The question is at which biaxial strain in the (010) plane the volume per atom of Co5Cu3 (Fmm2) reaches 10.531 Å³, within 0.010 Å³. Calculations with PBEsol in VASP 6.6.1 answer it. Each run must use one of the settings -1.5, -1, -0.5 and 0 %.

The search starts at -0.5 %. The value there is 10.676 Å³. It is known that stretching a crystal usually gives it more volume. The value reached so far is too high. The next run therefore uses -1 %. Its result is 10.601 Å³.

A linear estimate from the last two runs puts the target near -1.47 %. The run is made at -1.5 %, the closest setting. The result is 10.528 Å³. This lies within the tolerance, and the search ends.